# Which biaxial strain in the (001) plane gives HgSnH2O4 (Pmc2_1) the volume per atom I want

This page records a search for the biaxial strain in the (001) plane that brings the volume per atom of HgSnH2O4 (Pmc2_1) to 11.209 Å³ (tolerance 0.020 Å³), using r2SCAN in VASP 6.6.1. I have -1, 0, +1 and +2 % to choose from when setting up runs, and nothing in between.

At 0 % the result is 11.087 Å³.
The result so far is too low. Since stretching a crystal usually gives it more volume, I moved to +2 %, which gives 11.310 Å³.
From a linear estimate over the last two runs, the target should be near +1.1 %. The nearest setting I can use is +1 %: 11.199 Å³.
This meets the target of 11.209 Å³ within the tolerance, and I stopped after three runs.